Target: a transverse strain of 0.801 % (tolerance 0.070 %) for Zr4V4ReW3 (C2/m), adjusted through the strain along [100] under uniaxial stress. Method: AM05, SIESTA 5.4.2. Calculations are available only at -2, -1, +1 and +2 %.

Starting at -1 %, the calculation gives 0.384 %.

Because a crystal that is stretched in one direction usually shrinks across it and the present value is too low, setting -2 % was taken next. It gave 0.773 %. This value lies within the tolerance of the target, and the search stops here.